# FeNiGe (P6_3/mmc): choosing the biaxial strain in the (11-20) plane to reach a given volume per atom

At what biaxial strain in the (11-20) plane does the volume per atom of FeNiGe (P6_3/mmc) come to 12.51 Å³, within 0.01 Å³? Calculations with PBE in GPAW 26.7.0 provide the answer. I could run the calculations only at the following settings: 0, +0.8, +1.6 and +2.4 %.

The starting point was 0 %, where the value came out as 12.27 Å³. The last result was too low, and because stretching a crystal usually gives it more volume, the following run used +0.8 %. It returned 12.31 Å³.

Since the value moved toward the target but fell short, I went further, to +2.4 %, and obtained 12.51 Å³. With this value inside the tolerance, I ended the search, having made three runs.